Selecting one of the films that contain niobium by its electron affinity

The aim of this search is an electron affinity of 4.28 eV within 0.10 eV among 16 films that contain niobium. The electron affinity of each candidate was calculated individually with HSE06@PBE in GPAW. The crystal structures had been relaxed with PBEsol before these calculations. The table below gives the band gap of every candidate, taken from earlier calculations.

```
candidate         crystal structure    film  band gap (eV)
YNbO4(001)                     P2/c   7.9 Å            5.6
LiNbO3(0001)                    R-3   4.7 Å            6.1
NbNO(100)                    I4_1md   5.9 Å            2.7
NaNbO3(10-11)                   R-3  17.7 Å            5.8
NbGaO4(100)                    C2/m  17.9 Å            5.4
NbAlO4(001)                    C2/m  18.5 Å            5.3
Ba2YNbO6(110)                 Fm-3m  11.9 Å            4.0
Li2TaNbO6(010)                 Amm2  13.1 Å            5.4
LaNbSi2O8(100)                I-4m2   6.9 Å            4.5
Nb2O5(010)                     Pmmn  12.9 Å            3.1
YNbSN2(11-20)                 P-6m2   5.5 Å            2.1
Li2NbBiO6(11-20)                R-3   7.8 Å            2.6
CsNbF6(11-20)                   R-3  12.0 Å            8.1
Nb2SeCO2(100)                  P2_1  10.9 Å            1.6
NbN(110)                     I4_1md   7.1 Å            0.4
MgTaNbO6(100)               P-42_1m   9.5 Å            4.9
```

Earlier results for films that contain niobium show that those with a larger band gap mostly have a smaller electron affinity. I used this to guide the choice of the next candidate.

Starting with CsNbF6(11-20), I obtain 3.14 eV.

The value is below the target. Moving to a smaller band gap, I calculated LiNbO3(0001), whose band gap is 6.1 eV, and found 1.76 eV.

Against the rule of thumb, LiNbO3(0001) moved the result away from the target. The band gap evidently does not determine the outcome alone, and the search continued. Since the result falls short of the target, the next candidate has a smaller band gap. I took Nb2SeCO2(100) (1.6 eV) and obtained 5.23 eV.

A straight line through the last two results puts the target at a band gap of about 2.8 eV. Of the remaining candidates, NbNO(100) comes nearest (2.7 eV), and it gives 4.33 eV.

The search therefore ends here, with this crystal as the one sought.